# Screening crystals that contain nickel for a specified Fermi velocity

Exercise: which of 10 crystals that contain nickel has a Fermi velocity of 7.54 ×10⁵ m/s, within 0.10 ×10⁵ m/s? The Fermi velocity is calculated with r2SCAN+rVV10 in the unnamed code, one candidate at a time.

Below, volume per atom for each candidate, taken from earlier calculations.

| candidate | structure | volume per atom (Å³) |
|---|---|---|
| InNi | CsCl type | 14.9 |
| NiCu2Pb | Heusler | 14.2 |
| NiCu | R-3m | 10.7 |
| ZnNiSb | half-Heusler | 16.7 |
| NiSi2 | fluorite | 12.9 |
| NiMo | R-3m | 13.1 |
| NiCuAgSn | Pmmm | 14.7 |
| NiCu2Sn | Heusler | 13.3 |
| NiAuSn2 | P-3m1 | 19.3 |
| NiPd2Sn | Heusler | 14.8 |

Earlier results for crystals that contain nickel show volume per atom and Fermi velocity mostly rising together: a larger volume per atom, a higher Fermi velocity. The next candidate is chosen accordingly.

The search begins with NiMo, giving 4.42 ×10⁵ m/s. Too low, so the next pick has a larger volume per atom: ZnNiSb, 16.7 Å³, giving 9.00 ×10⁵ m/s. Linear estimate from the last two results: a volume per atom of about 15.6 Å³. The closest remaining candidate is InNi, at 14.9 Å³. It gives 7.56 ×10⁵ m/s. This is the crystal sought, found after three runs.